For SiGe2C (P-4m2), runs with PET-MAD-S 1.6 in UPET search for the biaxial strain in the (001) plane that brings the strain normal to the plane to −1.577 %, within 0.200 %. At settings other than -2, -1, +1 and +2 %, no runs can be done.

A first calculation at −2 % returns 1.551 %.

So far the result is too high. Because a crystal that is stretched in a plane usually gets thinner across it, the search turns to −1 %. The run there gives 0.755 %.

Drawing a straight line through the last two points puts the target near +1.9 %, so +2 % comes next and gives −1.550 %.

This falls within the tolerance, so the search for −1.577 % ends with three runs.